The band gap of CdS (zinc blende) depends on the share of Cd replaced by Zn. The aim is a value of 1.62 eV, within 0.06 eV. The runs use r2SCAN in VASP 6.6.1. These calculations start from structures relaxed with PBEsol. Calculations are available only at 0, 25, 50, 75 and 100 %.

The starting point is 50 %. There the value is 2.02 eV. The target is lower than this. To learn which way to go, a second run is made at 25 %. It yields 1.82 eV. The last step brought the value closer but not close enough. The search continues to 0 %. The result is 1.61 eV. The target of 1.62 eV is reached within the tolerance. The search ends after three runs.